At which share of Sc replaced by Al does the mean nearest-neighbour distance of YSc3Ga2N6 (Pmm2) come to 2.21 Å, within 0.01 Å? The following runs with PBE in VASP 6.6.1 settle this. In this workflow the setting can take the values 0, 33.3, 66.7 and 100 % and nothing in between.

At 33.3 %, the first calculation gives 2.14 Å. This is below the target, and one run does not show which way to go, so a second run is made at 100 %. It gives 2.05 Å. The direction was wrong, so we go to the other side, to 0 %, and obtain 2.21 Å. This meets the target within the tolerance, and the search is complete after three runs.